Using PBEsol in GPAW 26.7.0, we will search for the biaxial strain in the (001) plane at which the band gap of MgBe3Ge4P8 (C2) comes to 0.599 eV, allowing a deviation of 0.010 eV. For this question, the allowed settings are -2.25, -1.5, -0.75 and 0 %. A run at any other setting is not possible.

The first calculation, at 0 %, gives 0.851 eV. The first run already used a setting at the end of the range, and its value came out too high. That leaves only the settings on one side of it, so the next run uses -0.75 %. It gives 0.817 eV.

We are moving the right way but have not arrived. A run further on, at -1.5 %, gives 0.753 eV. The last step went the right way but not far enough, so we go further, to -2.25 %. This gives 0.601 eV. Here the result matches the target of 0.599 eV within the tolerance, and the search ends.